**Finding the strain along [001] under uniaxial stress that gives SrZrTiPbO6 (Pmm2) a chosen uniaxial stress**

For SrZrTiPbO6 (Pmm2), a uniaxial stress of -2.8 GPa is targeted, with a tolerance of 0.2 GPa. The strain along [001] under uniaxial stress is varied, and each setting is calculated with PBE in VASP 6.6.1. Runs could be carried out at -3, -1.5, +1.5 and +3 % and at no other setting.

At +1.5 %, the result is 0.7 GPa.

The last result was too high. The correction follows from the fact that more stretching needs more tensile stress. The next run was made at -1.5 %. This gave -1.2 GPa.

Drawing a straight line through the last two points places the target near -4.0 %. At -3 %, the nearest setting, the result is -2.9 GPa.

The target was -2.8 GPa, and this result lies within the tolerance. The search therefore ends.

For reference, the following table gathers the runs in their original order.

```
strain (%)  uniaxial stress (GPa)
1.5                           0.7
-1.5                         -1.2
-3                           -2.9
```